The minimum direct gap of LiNbO3 (Pna2_1) depends on the biaxial strain in the (001) plane. We look for the biaxial strain in the (001) plane at which it equals 2.96 eV, within 0.02 eV. All runs use RPBE in Quantum ESPRESSO. The geometries used here come from an earlier relaxation with PBEsol. Only the settings -1.2, 0, +1.2 and +2.4 % are available for the calculations.

We begin at 0 %. The result is 3.21 eV. That is too high. A single point does not show the trend. A run at -1.2 % gives 3.30 eV. The linear estimate is +3.3 %. Of the available settings, +2.4 % is nearest. It yields 2.96 eV. The result agrees with the target 2.96 eV within the tolerance. We stop after three runs.